### Matching a target surface energy within a set of films that contain tungsten

This search examines 16 films that contain tungsten for a surface energy of 2.446 J/m², with a tolerance of 0.080 J/m². Each candidate is calculated individually with PET-OMAD-S, using UPET. For each candidate, the mean nearest-neighbour distance is available from earlier calculations. The values are as follows.

| candidate | crystal structure | film | mean nearest-neighbour distance (Å) |
|---|---|---|---|
| WP(11-20) | WC type | 6.4 Å | 2.413 |
| NbWSi4(100) | C2/m | 8.0 Å | 2.573 |
| W2Si3Ge(010) | Amm2 | 6.9 Å | 2.553 |
| W5Mo(010) | Cmmm | 4.5 Å | 2.595 |
| WMoSi2(10-10) | P-3m1 | 5.4 Å | 2.497 |
| WMo3N2(100) | Imm2 | 6.3 Å | 2.065 |
| W2CO(11-20) | P3m1 | 8.8 Å | 2.023 |
| Ta2Nb3WC6(100) | C2/m | 4.7 Å | 2.150 |
| WMoSi3Ge(010) | Amm2 | 6.8 Å | 2.557 |
| V3Al2WC2(11-20) | P3m1 | 7.3 Å | 2.144 |
| TiWO4(100) | Cmmm | 10.0 Å | 1.904 |
| HfWCN(11-20) | P3m1 | 5.9 Å | 2.077 |
| WO2(100) | rutile | 12.5 Å | 1.940 |
| WSiGe(100) | I4mm | 8.1 Å | 2.592 |
| TaW2Mo2(010) | Fmm2 | 4.5 Å | 2.586 |
| Ti2W3(100) | C2/m | 12.9 Å | 2.621 |

In earlier results for films that contain tungsten, the crystals with a larger mean nearest-neighbour distance mostly also have a higher surface energy. The search makes use of this. The first calculation, for W2CO(11-20), gives 0.669 J/m². As the result falls short of the target, the next candidate should have a larger mean nearest-neighbour distance. W5Mo(010), at 2.595 Å, is chosen and yields 3.267 J/m². A linear estimate from the two latest results gives a mean nearest-neighbour distance of approximately 2.414 Å. Of the candidates not yet calculated, WP(11-20) lies nearest at 2.413 Å, and it yields 2.462 J/m². Accordingly, this is the crystal sought, and the search is concluded.